**Searching crystals with the cubic Laves structure for a given shear modulus**

The shear modulus is to be 20.80 GPa, within 4.00 GPa, for one of 14 crystals with the cubic Laves structure. Candidates are calculated singly with PET-OMat-S, using UPET 0.3.1. The candidates and their mean nearest-neighbour distances, as found in earlier calculations, are given in the table.

```
candidate	mean nearest-neighbour distance (Å)
MgAg2	2.9216
Co2Mo	2.4674
ThRu2	2.8696
ZrNb2	2.9455
ZrZn2	2.7707
TaNb2	2.8728
HfZn2	2.7470
TiZn2	2.6702
NaNi2	2.6039
KBi2	3.5879
Ti2Ta	2.7935
NbCo2	2.5127
ScAl2	2.8371
CaPt2	2.8814
```

Earlier results for crystals with the cubic Laves structure show that those with a larger mean nearest-neighbour distance mostly have a lower shear modulus. This guides the choice.

1. Starting with ScAl2, the calculated shear modulus is 71.88 GPa.
2. Above target, so the next candidate has a larger mean nearest-neighbour distance. This is ZrNb2, at 2.9455 Å, giving 20.25 GPa.

That is close enough to the target, so this crystal is the answer.